Crystals that contain phosphorus: screening by density

For 14 crystals that contain phosphorus, the density is not yet known. The crystal that reaches 8.7 g/cm³, within 0.2 g/cm³, is located by calculating the candidates successively with PET-OMAD-S in UPET 0.3.1. The mean atomic mass is already known for each candidate and is listed below:

| candidate | structure | mean atomic mass (u) |
|---|---|---|
| Zn2PI | P3m1 | 72.2 |
| Ga2In2SbAs2P | C2 | 84.0 |
| Ga3As2P | Pmm2 | 65.0 |
| Cd3Pd3P2 | Pm | 89.8 |
| Zn2P3C2N | Cc | 32.7 |
| AlGaAsP | P3m1 | 50.7 |
| Al7GaAs4P4 | Pmm2 | 42.6 |
| GaIn3SbP3 | R3m | 78.6 |
| BaIr2P2 | I4/mmm | 116.7 |
| AlGa2In3P6 | P31m | 58.1 |
| Ga3BiP2 | P3m1 | 80.0 |
| SrAgP | P6_3/mmc | 75.5 |
| Ga2InSbP2 | Imm2 | 73.0 |
| HfGeSn2P4 | Cm | 76.6 |

For crystals that contain phosphorus, previous results indicate that the density is mostly higher where the mean atomic mass is higher. The choice of the next candidate is based on this trend. For BaIr2P2, the first candidate, the calculation yields 10.0 g/cm³. The value lies above the target. The search therefore turns to Cd3Pd3P2, whose mean atomic mass of 89.8 u is lower, and obtains 8.6 g/cm³. This crystal therefore meets the requirement, and the search ends.